Finding the pressure at which ZnSe (zinc blende) reaches a target band gap

Target: a band gap of 2.447 eV ± 0.008 eV for ZnSe (zinc blende). Runs with G0W0@PBE in VASP 6.6.1 vary the pressure until the target is met. The crystal structures come from an earlier relaxation with PBEsol. Runs are possible only at 0, 0.5, 1 and 2 GPa.

At 0 GPa, the first result is 2.388 eV. The first run sits at an end of the available range, and its value is too low. This leaves settings on one side only. The next run uses 0.5 GPa and gives 2.423 eV.

The last two runs, joined by a straight line, point to about 0.84 GPa. The next run, at 1 GPa, the nearest available setting, gives 2.463 eV. No setting reaches 2.447 eV within the tolerance. 0.5 GPa and 1 GPa are neighbours, and their results bracket the target, but neither lies within the tolerance. The closest is 1 GPa, with 2.463 eV. A straight line between the two results reaches 2.447 eV at about 0.80 GPa.